Calculations with HSE06@PBE in GPAW are used to locate the strain along [0001] under uniaxial stress at which the minimum direct gap of CaLi2SiO4 (P3_121) reaches 6.899 eV to within 0.006 eV. All structures used here were relaxed beforehand with PBEsol. Runs are limited to -1.2, 0, +1.2 and +2.4 %, and no intermediate settings are available.

A first calculation is made at +1.2 % and gives 6.853 eV. Because this is below the target and one run cannot show the trend, a second run at -1.2 % is needed. It yields 6.923 eV.

A straight line through the last two runs reaches the target at about -0.4 %. The nearest available setting is 0 %, which gives 6.896 eV. The target value is thus reached within the tolerance, and the search ends at this point.